Finding a target formation energy within crystals of space group P-4m2 that contain selenium

Task: among 8 crystals of space group P-4m2 that contain selenium, find one with a formation energy of −0.351 eV/atom, within 0.010 eV/atom. The formation energy is calculated one candidate at a time with LDA in Quantum ESPRESSO. Known from earlier calculations, the volume per atom values of the candidates are as follows.

| candidate | volume per atom (Å³) |
|---|---|
| Li2TaSe2 | 19.1 |
| ZnSnSe2 | 27.7 |
| ZnCdSe2 | 24.2 |
| Li2CrSe2 | 19.4 |
| CdPbSe2 | 32.1 |
| ZnPbSe2 | 28.5 |
| HgCdSe2 | 27.6 |
| Li2NbSe2 | 19.6 |

Earlier results for crystals of space group P-4m2 that contain selenium show that a larger volume per atom mostly goes with a higher formation energy. This guides the choice.

To begin, ZnCdSe2 was calculated. It gives −0.581 eV/atom.

Too low. A crystal with a larger volume per atom comes next: CdPbSe2, at 32.1 Å³. It gives −0.336 eV/atom.

To bring the value down, the next candidate has a smaller volume per atom: ZnSnSe2 (27.7 Å³). It returns −0.282 eV/atom.

Volume per atom pointed one way, but the result for ZnSnSe2 went the other. The rule of thumb has limits. To bring the value down, the next candidate has a smaller volume per atom: HgCdSe2 (27.6 Å³). It returns −0.349 eV/atom.

That matches −0.351 eV/atom within the tolerance, so this is the crystal.